### Screening crystals that contain scandium by band gap

Calculations with LDA in VASP are used, one candidate at a time, to find which of 12 crystals that contain scandium reaches a band gap of 0.89 eV, allowing 0.08 eV.

Values of the formation energy from earlier calculations are available for all candidates and are shown below.

| candidate | structure | formation energy (eV/atom) |
|---|---|---|
| ScGaCu2O4 | P-3m1 | −2.13 |
| ScInN2 | Pna2_1 | −1.07 |
| ScAlO3 | R-3 | −3.67 |
| ScIrAs | P-62m | −1.04 |
| ScCoTeSe | P3m1 | −0.84 |
| ScNbCo2Sb2 | R3m | −0.73 |
| ScCuAsCl | R3m | −0.75 |
| ScFe2BiO6 | R3 | −2.07 |
| ScIn3 | Cu3Au type | −0.41 |
| Sr2ScNbO6 | Amm2 | −3.49 |
| Y2ScAlGaIn3N8 | Cm | −0.96 |
| ScTaGe2O6 | Fm-3m | −2.32 |

For crystals that contain scandium, earlier calculations indicate that where the formation energy is higher, the band gap is mostly smaller. This trend steers the search.

The first candidate is ScIn3, with a calculated band gap of 0.00 eV. Since the result lies below the target, the next candidate should have a lower formation energy. The crystal ScInN2, with −1.07 eV/atom, gives 2.11 eV. A linear estimate through the previous two points places the target at a formation energy near −0.69 eV/atom. Of the untried candidates, ScNbCo2Sb2 with −0.73 eV/atom lies closest and comes out at 0.94 eV. The result lies within the allowed deviation from the target, and this crystal ends the search.